### Identifying a crystal with a specified formation energy among crystals that contain gallium

Which of 12 crystals that contain gallium has a formation energy of -0.37 eV/atom, to within 0.05 eV/atom? To answer this, candidates are calculated one after another with PBE, using CP2K. The known values of mean atomic mass for the candidates are collected in the table below.

| candidate | structure | mean atomic mass (u) |
|---|---|---|
| Sc2AlGa2N5 | I-4m2 | 32.64 |
| GaInSbN | P222_1 | 80.08 |
| GaTlTeSe | P4/mbm | 120.17 |
| Al5GaSbP5 | Cm | 40.11 |
| Al2Ga3Co5 | R-3m | 55.78 |
| Al4GaAs5 | Imm2 | 55.23 |
| AlGa2BAs4 | Pm | 59.62 |
| GaInSb2 | P4/mmm | 107.02 |
| YSc2GaN4 | R3m | 38.07 |
| HfGa5Co | P4/mmm | 83.72 |
| GaNiAgPd | Cm | 85.68 |
| VGaSb4Se10 | Cm | 87.34 |

Among crystals that contain gallium, earlier results indicate that a higher mean atomic mass mostly goes with a higher formation energy. The selection of candidates is guided accordingly.

The first candidate is Sc2AlGa2N5, whose formation energy comes out as -1.08 eV/atom. Since the value falls short of the target, the next candidate was chosen with a higher mean atomic mass. This is GaInSbN, at 80.08 u, and the result was 0.19 eV/atom. From a linear estimate through the last two points, a mean atomic mass of about 59.16 u is expected to meet the target. AlGa2BAs4, with 59.62 u, lies closest, and it gave -0.17 eV/atom. A linear estimate from the last two results suggests a mean atomic mass of roughly 48.25 u. The closest remaining candidate is Al4GaAs5, with 55.23 u, whose calculation yielded -0.48 eV/atom. The last result is too low, so a crystal with a higher mean atomic mass was taken next: Al2Ga3Co5, with a mean atomic mass of 55.78 u. It gave -0.38 eV/atom. This crystal meets the requirement, and the search is accordingly closed.